## Search over the pressure for a target lattice parameter a of Ba2ZrTiO6 (P4/mmm)

The aim of this part was to find the pressure at which the lattice parameter a of Ba2ZrTiO6 (P4/mmm) reached 4.086 Å, within 0.003 Å. To answer this, calculations were run with PET-OMat-S in UPET. Runs were possible only at the settings 0, 2, 4, 6 and 8 GPa, so the calculations were limited to these values.

A first run was made at 0 GPa. It gave 4.153 Å.
At this point the value was too high. From physics, pressure usually shortens the lattice parameters. Following this, 2 GPa was run next and gave 4.135 Å.
A straight line through the last two runs reached the target at about 7.4 GPa. The nearest available setting was 8 GPa, which gave 4.087 Å.
This was within the tolerance of the target, so the search ended.